Matching a target elastic constant C12 within a set of crystals with the fluorite structure

The task is to pick out, from 15 crystals with the fluorite structure, one that has an elastic constant C12 of 83.75 GPa within 6.00 GPa. We calculate the elastic constant C12 for a single candidate at a time with LDA, run in VASP.

Earlier calculations have already provided the mean nearest-neighbour distance for every candidate, as shown in the table below.

```
candidate,mean nearest-neighbour distance (Å)
CeO2,2.32
HfO2,2.16
SrCl2,2.95
CaCl2,2.83
BaCl2,3.10
PdSn2,2.77
GaSn2,2.92
NiSi2,2.32
CoSi2,2.29
AuSb2,2.92
HgF2,2.37
CoCu2,2.31
LaH2,2.41
NiW2,2.45
ZrO2,2.18
```

For crystals with the fluorite structure, earlier results suggest that a larger mean nearest-neighbour distance usually goes together with a lower elastic constant C12. This gives us a useful hint about which candidate to try next.

For CoSi2, the first candidate, the result is 166.53 GPa.

Since the result is too high, the next candidate should have a larger mean nearest-neighbour distance. PdSn2, at 2.77 Å, gives 83.26 GPa.

So this is the crystal we were looking for, with a result close enough to 83.75 GPa. The search took two runs.